The task is to find, among 8 crystals that contain tungsten, a crystal whose effective electron mass is 0.505 mₑ within 0.006 mₑ. Each candidate is computed in turn with r2SCAN+rVV10 in VASP 6.6.1. Structural relaxation was not part of these runs: it had been done before with r2SCAN+D3(BJ).

Before starting, we collect the band gap of each candidate from earlier calculations in a table.

| candidate | structure | band gap (eV) |
|---|---|---|
| WS2 | P6_3/mmc | 1.10 |
| WMo3Te2S6 | Imm2 | 0.43 |
| WSe3 | P4/ncc | 0.58 |
| WAsBr | P6_3mc | 0.78 |
| WMo3Se4S4 | P3m1 | 0.63 |
| WMo3S8 | Cm | 1.00 |
| WMo3Se2S6 | Pmm2 | 0.93 |
| WMoSe2S2 | Cm | 1.01 |

To guide the choice, we use a trend from earlier results for crystals that contain tungsten: those with a larger band gap mostly have a larger effective electron mass.

1. The first candidate is WMo3S8, whose effective electron mass comes out as 0.728 mₑ.
2. Too high, then. Next is WSe3, whose band gap of 0.58 eV is smaller, and it yields 0.354 mₑ.
3. From a linear estimate, the target corresponds to a band gap near 0.75 eV. The closest remaining crystal is WAsBr, at 0.78 eV, and its result is 0.503 mₑ.

This is the crystal we were looking for, so the search ends.